Target surface energy: 0.77 J/m², within 0.02 J/m². Candidates: 12 films that contain phosphorus. Calculated one by one, r2SCAN, VASP 6.6.1. Mean nearest-neighbour distance of the candidates, from earlier calculations:

```
candidate           crystal structure    film  mean nearest-neighbour distance (Å)
In2AsP(11-20)                     R3m   6.3 Å                               2.5615
Ga6As5P(010)                       Cm  11.9 Å                               2.4040
PdP2(100)                        C2/c   8.8 Å                               2.2344
Al3Ga3Sb2As3P(010)                 Cm   6.1 Å                               2.4516
AlIn2AsP2(010)                     Cm  10.3 Å                               2.4313
MoAsP(010)                     Cmc2_1  11.5 Å                               2.3711
SrCaPCl(110)                   P4/mmm   9.1 Å                               2.8792
KNi2Sb2P2(100)                   Immm   6.3 Å                               2.3971
Al5SbAs3P(11-20)                  R3m   8.1 Å                               2.4259
WP(001)                          Pnma  12.5 Å                               2.4499
Al3Ga2Sb4P(11-20)                 R3m   6.4 Å                               2.5614
Al4As3P(010)                       Cm   7.9 Å                               2.3797
```

For films that contain phosphorus, a larger mean nearest-neighbour distance mostly goes with a lower surface energy. That is from earlier results. We use it to pick the next candidate.

First calculation, Al4As3P(010): 0.80 J/m². Over target, so larger mean nearest-neighbour distance next. Candidate KNi2Sb2P2(100), mean nearest-neighbour distance 2.3971 Å. Result: 0.77 J/m². This is the one. We stop here.